The task is to find, among 13 crystals that contain fluorine, one with a density of 3.691 g/cm³ to within 0.100 g/cm³. Candidates are calculated one by one with PBE in GPAW.

The known mean atomic masses of the candidates are as follows.

```
candidate                  mean atomic mass (u)
MnCoCl2F2 (Cmmm)                          37.13
TiTl3F6 (Fm-3m)                           77.50
PtF4 (Fdd2)                               54.21
ScGaF6 (R-3)                              28.58
NaF (CsCl type)                           20.99
CuGePF (P4/mmm)                           46.54
CsCaF3 (cubic perovskite)                 46.00
LiMgAlF6 (P312)                           19.14
Cs4HI2F (Cmmm)                           100.68
KMgF3 (cubic perovskite)                  24.08
Rb2ClF (Pma2)                             56.35
AlCuF4 (R-3m)                             27.75
NaF (rock salt)                           20.99
```

Earlier results for crystals that contain fluorine show that those with a higher mean atomic mass mostly have a higher density. This guides the choice of candidate.

CsCaF3 is taken first. Its density is 3.970 g/cm³.

With the result above the target, MnCoCl2F2 follows, having a mean atomic mass of 37.13 u, which is lower. Its result is 3.749 g/cm³.

With the target of 3.691 g/cm³ met within the tolerance, the search ends here, after two runs, with this crystal.